We want a mean nearest-neighbour distance of 2.6079 Å for TiSnSe4 (single layer), within 0.0010 Å. The setting to change is the biaxial strain in its plane. All runs are PET-OMat-S calculations in UPET. We can only run the calculation at -1.5, -0.75, 0, +0.75 and +1.5 %. No other settings are available.

The first run, at 0 %, gives 2.6160 Å. So far the result is too high. Because stretching a crystal usually moves its atoms apart, the next setting is -0.75 %. It gives 2.6106 Å. We moved the right way but not far enough. At -1.5 % we get 2.6053 Å. The search ends without a match. The settings -1.5 % and -0.75 % are next to each other, and 2.6079 Å lies between their results. Both miss the tolerance. -1.5 % comes closest, at 2.6053 Å. Linear interpolation between the two gives about -1.13 %.